**Picking one of the crystals that contain yttrium by its band gap**

The goal is a band gap of 1.189 eV, within 0.100 eV, among 15 crystals that contain yttrium. The candidates are calculated one by one with PBE in VASP 6.6.1.

We start from the formation energy of each candidate, which earlier calculations provide, as shown in the following table.

| candidate | structure | formation energy (eV/atom) |
|---|---|---|
| YGaAu | P6_3/mmc | -0.818 |
| LuYO3 | I4/mcm | -3.296 |
| Y2Sc2AlN5 | I4/mmm | -1.563 |
| KYAg8 | C2/m | -0.005 |
| YGaN2 | P4/mmm | -0.641 |
| LiYAlSi2 | Imm2 | -0.359 |
| Y2C2N4O | C2/c | -1.308 |
| La2YAlO6 | P-6m2 | -3.303 |
| YTi2AgO6 | I-42m | -2.674 |
| Y3InN4 | C2/c | -1.217 |
| YSc6GaN8 | Pmm2 | -1.599 |
| NaYSe2 | R-3m | -1.723 |
| CsYMn2O6 | P-6m2 | -1.804 |
| YAlN2 | I4_1/amd | -1.212 |
| YScInN3 | Pmmm | -1.057 |

Among crystals that contain yttrium, a higher formation energy has mostly gone together with a smaller band gap in earlier results. We use this to choose the next candidate. Starting with LiYAlSi2, the band gap is 0.000 eV. Below target. The next choice is Y2C2N4O, with a lower formation energy of -1.308 eV/atom. Its result is 3.472 eV. A straight line through the last two results puts the target at a formation energy of about -0.684 eV/atom. Of the remaining candidates, YGaN2 comes nearest with -0.641 eV/atom, and it gives 0.000 eV. Fitting a straight line through the two most recent results gives a formation energy of about -0.869 eV/atom, and the nearest remaining candidate, YGaAu at -0.818 eV/atom, yields 0.000 eV. Below target. A candidate with a lower formation energy is taken: Y3InN4, formation energy = -1.217 eV/atom, giving 1.235 eV. This is within the tolerance, so Y3InN4 is the answer, with a value of 1.235 eV.